The question considered is which biaxial strain in the (111) plane brings the strain normal to the plane of Mg4TeSe3 (Pm-3m) to 0.61 %, with a tolerance of 0.10 %. It is answered by PBEsol+D3(BJ)-ATM calculations in the unnamed code. Results exist for the settings -2, -1, +1 and +2 % only. Intermediate settings were not computed.

The search begins at -2 %, where the result is 1.31 %. As a crystal that is stretched in a plane usually gets thinner across it, and the value obtained so far was too high, the search continued with +1 %. The result was -0.65 %. A straight line through the last two runs reaches the target at about -0.9 %. The nearest available setting is -1 %, which gives 0.65 %. The result is close enough to 0.61 %, so no further runs are needed. The search took three runs.